For WSnO5 (Pm), the aim is to find the biaxial strain in the (001) plane at which the strain normal to the plane comes to −0.39 % within 0.05 %. Calculations with r2SCAN, carried out in the unnamed plane-wave code, settle the matter. It should be kept in mind that the available settings are restricted to -1.6, -0.8, +0.8 and +1.6 %, and no calculation can be performed between or beyond them.

We begin at +0.8 %, where the calculation gives −0.21 %. It is known that a crystal that is stretched in a plane usually gets thinner across it. With the current value too high, this fixes the side on which the search must continue, and the run with +1.6 % returned −0.36 %. That is close enough to −0.39 %, so no further run is needed.